At what biaxial strain in the (110) plane does the volume per atom of SnO2 (P4_2/mnm) reach 11.988 Å³, within 0.040 Å³? Calculations with PBEsol in VASP were used to find out. Calculations are available only at the following settings: -1.2, 0, +1.2 and +2.4 %.

At 0 %, the starting point, the result is 12.213 Å³.

The value so far is too high. Since stretching a crystal usually gives it more volume, the next setting to try is −1.2 %, which gives 11.977 Å³.

With 11.977 Å³ at −1.2 %, the target of 11.988 Å³ is met. In total the search used two runs.

By interpolation between the runs, the value would equal 11.988 Å³ at roughly −1.14 %.